**Finding a crystal with a chosen Young's modulus among crystals of two elements**

Which of 13 crystals of two elements had a Young's modulus of 42.74 GPa, within 6.00 GPa? To find out, we calculated the Young's modulus of one candidate at a time, using PBEsol+D3(BJ) in GPAW.

Earlier calculations had given us the mean nearest-neighbour distance for each candidate. The table below lists them.

| candidate | mean nearest-neighbour distance (Å) |
|---|---|
| TeO2 (rutile) | 2.14 |
| GaBi (zinc blende) | 2.71 |
| GaSb (zinc blende) | 2.62 |
| ZnS (zinc blende) | 2.30 |
| ZnTe (zinc blende) | 2.59 |
| Se3S (Im-3m) | 2.70 |
| SrHg (CsCl type) | 3.34 |
| AlAs (wurtzite) | 2.44 |
| MgO (rock salt) | 2.09 |
| BaHg (CsCl type) | 3.48 |
| ZnO (rock salt) | 2.12 |
| Li2S (Pnma) | 2.39 |
| Li2S (P6_3/mmc) | 2.27 |

Our choice was guided by earlier results for crystals of two elements. In those, a larger mean nearest-neighbour distance had mostly come with a lower Young's modulus.

The search started with ZnO. The calculation gave 204.48 GPa.

We were above the target. Following the rule of thumb, we tried Se3S, whose mean nearest-neighbour distance of 2.70 Å is larger. The result was 37.63 GPa.

Its result fell within the tolerance of the target, and we ended the search after two runs.